I wanted to know at which biaxial strain in the (10-10) plane the density of Ge (P6_3/mmc) would come to 5.20 g/cm³, within 0.02 g/cm³. This was worked out with Tersoff calculations in LAMMPS. Because runs were possible at -3, -1.5, 0, +1.5 and +3 % only, the search was restricted to this set of settings.

The search began at +3 %, with a result of 5.09 g/cm³. At this point the value was too low. From physics, stretching a crystal usually lowers its density. Following this, +1.5 % was run next and gave 5.21 g/cm³. This met the target of 5.20 g/cm³ within the tolerance, so the search was complete.